## Which strain along [001] under uniaxial stress gives TiSi (Cmmm) the wanted mean nearest-neighbour distance

To find the strain along [001] under uniaxial stress at which the mean nearest-neighbour distance of TiSi (Cmmm) is 2.6137 Å, within 0.0020 Å, I ran a series of calculations with PET-MAD-S 1.6 in UPET. Bear in mind that the calculations can be set up at -0.8, 0, +0.8 and +1.6 % and at no other settings.

The first run, at +0.8 %, gave 2.6242 Å.

The value so far was too high, and since stretching a crystal usually moves its atoms apart, the next setting had to lie on the side that corrects this. I chose -0.8 %, which gave 2.6033 Å.

A linear estimate from the last two runs gives roughly 0.00 %, and since 0 % is the nearest available setting, I ran that and obtained 2.6126 Å.

This run, at 0 %, gave 2.6126 Å, which is close enough to 2.6137 Å, and so three runs were enough.